**The pressure that gives Ti7C2N5 (C2/m) a chosen lattice parameter b**

At what pressure does Ti7C2N5 (C2/m) have a lattice parameter b of 3.009 Å, within 0.002 Å? MACE-MPA-0 runs in MACE 0.3.16 are used to find out. Runs are possible only at 0, 4, 8 and 12 GPa.

Run one: 0 GPa, giving 3.023 Å. Because pressure usually shortens the lattice parameters, a value that is too high calls for a move toward 4 GPa. There the result is 3.008 Å. That is within the tolerance of the target, so the search ends. Interpolation between the runs puts exactly 3.009 Å at roughly 3.73 GPa.